At which strain along [001] under uniaxial stress does TiNb2CN2 (I4mm) reach a transverse strain of -0.273 %, within 0.030 %? We answer that by running PET-OMat-S calculations in UPET. The runs are limited to -1.6, -0.8, +0.8 and +1.6 %, with nothing in between.

We start at -0.8 % and get 0.147 %.

So far the result is too high. The physics helps here: a crystal that is stretched in one direction usually shrinks across it. Following that, we pick +1.6 %, which comes out at -0.265 %. That lands inside the tolerance around the target of -0.273 %, so we stop.